## On the biaxial strain in the (001) plane required for a prescribed strain normal to the plane of Ag (fcc)

The aim is to identify the biaxial strain in the (001) plane for which Ag (fcc) exhibits a strain normal to the plane of 1.085 % within 0.200 %. The calculations employ EAM as implemented in LAMMPS 22 Jul 2025. In the present work, only the settings -1.5, -0.75, +0.75 and +1.5 % were accessible to calculation.

We begin at +1.5 %, which gives -2.162 %. The current value is too low. As a crystal that is stretched in a plane usually gets thinner across it, the appropriate next setting is -0.75 %, for which the calculation returned 1.046 %. The value thus meets the target of 1.085 % within the stated tolerance, and the search ends here after two runs.